At which strain along [010] under uniaxial stress does the band gap of PbO (Pbcm) come to 3.31 eV, within 0.01 eV? This is determined from DD-RSH-CAM calculations carried out in VASP. All values refer to crystal structures that had been relaxed with r2SCAN+rVV10 in an earlier step. Within the present scheme, calculations are possible exclusively at -1, 0, +1 and +2 %.

A first calculation at +1 % gives 3.28 eV. This is below the target. To establish which way the value changes, a second run is made at 0 %, with the result 3.26 eV. Linear estimation from the last two results places the target near +2.5 %. The closest setting available is +2 %, where the value is 3.31 eV. Since this is within the tolerance, the search terminates here, having required three runs.